### Target in-plane stress of MnFe2Ni9 (P-3m1): determination of the biaxial strain in the (0001) plane

Calculations with SevenNet-l3i5 in SevenNet determine the biaxial strain in the (0001) plane at which the in-plane stress of MnFe2Ni9 (P-3m1) comes to −6.536 GPa, within 1.000 GPa. Calculations are available only at -3, -1.5, +1.5 and +3 %.

At −3 %, the first result is −14.014 GPa. With the value too low and given that more stretching needs more tensile stress, the next run uses −1.5 %. It gives −6.300 GPa. The result is within the tolerance, so the search stops here, after two runs. Exactly −6.536 GPa lies at about −1.55 %, by interpolation between runs.